The question is at which strain along [0001] under uniaxial stress the minimum direct gap of GaN (wurtzite) reaches 1.781 eV. A tolerance of 0.004 eV is allowed. Calculations with PBE in FLEUR answer it. We can run the calculation at -2, -1, 0, +1 and +2 %, and at no other setting.

We start at 0 %. The result is 1.723 eV. Too low. A single run cannot show the direction. The next run is at -2 %. It yields 1.783 eV. This is close enough. The search is complete after two runs. Between the runs, the value would be exactly 1.781 eV near -1.93 %.